This search looks among 15 crystals of space group Imm2 for one whose effective hole mass equals 0.460 mₑ, within 0.060 mₑ. Candidates are calculated one after the other with PBE in VASP 6.6.1.

The table below lists the band gap of each candidate, taken from earlier calculations.

| candidate | band gap (eV) |
|---|---|
| Be4CdSe4S | 2.7 |
| Al5As2P3 | 1.5 |
| Al3Ga2Sb4As | 0.4 |
| Cu3I2Br | 0.9 |
| Hg4PbS5 | 0.7 |
| ZnCd2TeSe2 | 0.4 |
| AlGaBP3 | 0.8 |
| Cd3TeSeS | 0.4 |
| BeCd2SeS2 | 1.2 |
| Zn4HgTeSe4 | 0.4 |
| LuScTa2O8 | 3.2 |
| ZnCd2Te2Se | 0.5 |
| Zn6CdO7 | 0.4 |
| MgZn4Te4Se | 1.2 |
| Zn5Te2SeS2 | 1.0 |

Previous results for crystals of space group Imm2 point to a common trend, in which candidates with a larger band gap mostly have a larger effective hole mass. This trend is used to pick the next candidate.

The first calculation is for Cd3TeSeS. Its effective hole mass comes out as 0.153 mₑ. To bring the value up, the next candidate should have a larger band gap. The choice is AlGaBP3, at 0.8 eV, which gives 0.285 mₑ. Because the value is too low, the search turns to Cu3I2Br, which has a larger band gap (0.9 eV). The calculation gives 0.456 mₑ. With this result inside the tolerance, the crystal is identified, and the workflow stops after three runs.